Finding the biaxial strain in the (111) plane at which Ni3Si (Cu3Au type) reaches a target minimum optical phonon frequency

Using SIESTA 5.4.2 with PBE, we search for the biaxial strain in the (111) plane that gives Ni3Si (Cu3Au type) a minimum optical phonon frequency of 171.93 cm⁻¹, accepting any result within 2.00 cm⁻¹ of this value. Only the settings 0, +1.2, +2.4 and +3.6 % are admissible in the runs, which means that the search proceeds over these values alone.

The search opens with a run at 0 %, which gives 208.11 cm⁻¹. With the first run placed at the outermost setting and its result above the target, every remaining candidate lies on one side. The next step is +1.2 %, and it gives 172.01 cm⁻¹. The result therefore agrees with the target of 171.93 cm⁻¹ within the tolerance, and no further runs are needed.